The pressure at which SnO2 (rutile) reaches a target density

We determine the pressure for which the density of SnO2 (rutile) equals 7.01 g/cm³ within 0.02 g/cm³, and we do so by running PBEsol calculations in GPAW 26.7.0. The calculations are possible at 0, 4, 8 and 12 GPa and at no other setting.

At 0 GPa, our first run yields 6.89 g/cm³. The current value is too low, and pressure raises the density. The next setting is therefore 4 GPa. It returns 7.02 g/cm³. Since the value is within the tolerance, the search ends. Interpolation between the runs places the exact value of 7.01 g/cm³ at about 3.69 GPa.